A minimum direct gap of 2.97 eV, within 0.03 eV, was sought for Li2CdSnS4 (Pmn2_1) by varying the biaxial strain in the (010) plane. All runs were performed with mBJ in VASP 6.6.1. Prior to these calculations, the structures were relaxed with r2SCAN. The settings available for the runs are limited to -1.5, 0, +1.5 and +3 %.

Initially, a value of 3.16 eV was obtained at 0 %. The result exceeds the target. Since one run cannot indicate the direction, a further run was made at −1.5 %, which yielded 3.19 eV. The last step went in the wrong direction, so the next run was made on the other side, at +3 %. It gave 2.89 eV. A linear estimate from the last two runs places the target near +1.8 %. The run was made at +1.5 %, the closest setting available, and gave 3.03 eV. No setting was found to meet the target. Results for +1.5 % and +3 %, which are adjacent among the available settings, enclose 2.97 eV, yet both lie outside the tolerance. Linear interpolation places the target near +2.1 %. The closest result, 3.03 eV, was obtained for +1.5 %.